The aim here is to find the pressure at which CaO (rock salt) attains an isotopically pure lattice thermal conductivity at 300 K of 67.66 W/(m K), to within 3.00 W/(m K). The answer comes from calculations with PBEsol, run in Quantum ESPRESSO. Calculations are available only at the following settings: 0, 5, 10, 15 and 20 GPa.

The search begins at 0 GPa, where the result is 26.85 W/(m K).

With the extreme setting of the first run giving too low a result, every remaining candidate lay on a single side of it. Of these, 10 GPa was tried next, and the calculation returned 54.18 W/(m K).

The two latest results, joined by a straight line, suggest about 14.9 GPa. At 15 GPa, the closest available value, the calculation gives 68.65 W/(m K).

This meets the target within the tolerance, and three runs were needed in all.